### Finding the pressure for a target minimum direct gap in AlAs (zinc blende)

For AlAs (zinc blende), the minimum direct gap depends on the pressure. This search finds the pressure that gives a minimum direct gap of 1.97 eV, within 0.01 eV. The calculations are done with PBE in FLEUR MaX-R8.1. The crystal structures were relaxed beforehand with PBEsol. Calculations are restricted to the settings 0, 0.5, 1, 1.5 and 2 GPa.

The starting setting is 0.5 GPa. The calculated value there is 2.02 eV. The value is too high. One run is not enough to know which way to go. A second run at 1 GPa provides this. It gives 2.07 eV. The linear estimate through the two latest points is 0.00 GPa. Rounded to an available setting, this is 0 GPa. The calculation there gives 1.97 eV. This value lies within the tolerance. The search is complete after three runs.